The task is to find, among 12 crystals of space group P-43m, one with a longitudinal speed of sound of 5.84 km/s, give or take 0.10 km/s. Candidates are calculated one by one with SevenNet-0 in SevenNet.

Earlier calculations already give the mean nearest-neighbour distance of each candidate, as the table below shows.

```
candidate    mean nearest-neighbour distance (Å)
Ga3BP4                                      2.16
In4Bi3As                                    2.83
V4Fe4BiSb3                                  2.51
ZnCd3Se4                                    2.58
BeCu3S4                                     2.18
NaLi4Ag3S4                                  2.63
ZnCd3Te4                                    2.76
Mg4Se3S                                     2.53
AlIn3P4                                     2.47
Ga4As3P                                     2.44
Hg4Se3S                                     2.65
Ti4Ni3PtGe4                                 2.48
```

Previous results for crystals of space group P-43m suggest a useful rule: where the mean nearest-neighbour distance is larger, the longitudinal speed of sound is mostly lower. The search makes use of this.

We start with Ti4Ni3PtGe4, which gives 4.91 km/s.

Since the value is below the target, a crystal with a smaller mean nearest-neighbour distance comes next. BeCu3S4, whose mean nearest-neighbour distance is 2.18 Å, yields 5.58 km/s.

The result falls short, pointing to a crystal with a smaller mean nearest-neighbour distance. We take Ga3BP4, at 2.16 Å, and obtain 5.80 km/s.

This is the crystal being sought, so the search ends here.